## The longitudinal speed of sound of crystals of two elements and selection of a candidate with the target value

The aim was to find which of 12 crystals of two elements has a longitudinal speed of sound of 12.9 km/s to within 0.1 km/s. Candidates were calculated one after another with Quantum ESPRESSO 7.5 at the PBEsol level. For each candidate, the mean nearest-neighbour distance obtained in earlier calculations is summarized in the table below.

```
candidate     structure  mean nearest-neighbour distance (Å)
Ga2Au      antifluorite                               2.6321
V3Si              Pm-3n                               2.3930
La2O3               R-3                               2.3738
CsF           rock salt                               2.9721
Si3C5             P-43m                               1.7324
SrIr2       cubic Laves                               2.8565
AlCu            WC type                               2.5640
YAu2             I4/mmm                               2.9722
Pd3Rh        Cu3Au type                               2.7256
NbRu3        Cu3Au type                               2.7218
RuSe2              Pnnm                               2.4375
TaV           CsCl type                               2.7099
```

Earlier results for crystals of two elements show that those with a larger mean nearest-neighbour distance mostly have a lower longitudinal speed of sound. This trend was used to guide the choice of candidates.

1. The calculation for Ga2Au, chosen as the first candidate, yielded 3.4 km/s.
2. The result lay below the target. Accordingly, a candidate with a smaller mean nearest-neighbour distance was selected, namely La2O3 (2.3738 Å), which gave 5.1 km/s.
3. A crystal with a smaller mean nearest-neighbour distance was required, since the result was too low. For Si3C5, with 1.7324 Å, the calculation yielded 12.9 km/s.

With this value, the crystal sought was found, and no further candidates were examined.